Using PBEsol in the unnamed code, we go through 17 crystals of space group I-4m2 one at a time, looking for a Debye temperature of 448.74 K within 20.00 K.

For each candidate we already know the mean atomic mass, shown in the table below.

```json
[
  {"candidate": "AlGa2P3", "mean atomic mass (u)": 43},
  {"candidate": "TiMoC", "mean atomic mass (u)": 52},
  {"candidate": "In3AsP2", "mean atomic mass (u)": 80},
  {"candidate": "VWO4", "mean atomic mass (u)": 50},
  {"candidate": "CaCoNiGe2", "mean atomic mass (u)": 61},
  {"candidate": "CaCoNiSn2", "mean atomic mass (u)": 79},
  {"candidate": "WMoC", "mean atomic mass (u)": 97},
  {"candidate": "SrTaNiAs2", "mean atomic mass (u)": 95},
  {"candidate": "GaIn2Bi3", "mean atomic mass (u)": 154},
  {"candidate": "Ga2InN3", "mean atomic mass (u)": 49},
  {"candidate": "Al2InAs2P", "mean atomic mass (u)": 58},
  {"candidate": "SiGeSn2O8", "mean atomic mass (u)": 39},
  {"candidate": "LaTaSiGeO8", "mean atomic mass (u)": 46},
  {"candidate": "Al2CuAsS2", "mean atomic mass (u)": 43},
  {"candidate": "Hf2SiSnO8", "mean atomic mass (u)": 53},
  {"candidate": "In5As2P3", "mean atomic mass (u)": 82},
  {"candidate": "Cd3Te2Se", "mean atomic mass (u)": 112}
]
```

We can use a trend from earlier results. For crystals of space group I-4m2, the Debye temperature is mostly lower where the mean atomic mass is higher. The first candidate is TiMoC, and its Debye temperature comes out as 554.52 K. Above the target, so we choose CaCoNiSn2, whose mean atomic mass of 79 u is higher, and obtain 221.26 K. Drawing a straight line through the two latest results, we expect the target near a mean atomic mass of 61 u. We take CaCoNiGe2 (61 u) and get 380.31 K. Going by a straight line through the last two points, a mean atomic mass of about 53 u should hit the target. The nearest candidate left is Hf2SiSnO8 (53 u), giving 447.20 K. This crystal meets the target, and we stop after four runs.